My aim was to find the share of Cl replaced by Br for which the electronic permittivity of KCl (CsCl type) comes to 2.694 with an accuracy of 0.010. I did this with PBEsol in Quantum ESPRESSO. The settings available to me were 0, 25, 50, 75 and 100 %, and no others.

The first calculation was at 25 %, and the result was 2.764. With the value too high and only one point so far, I needed a second run to see the trend. At 0 % I got 2.696. The result is within the tolerance, which ended the search after two runs.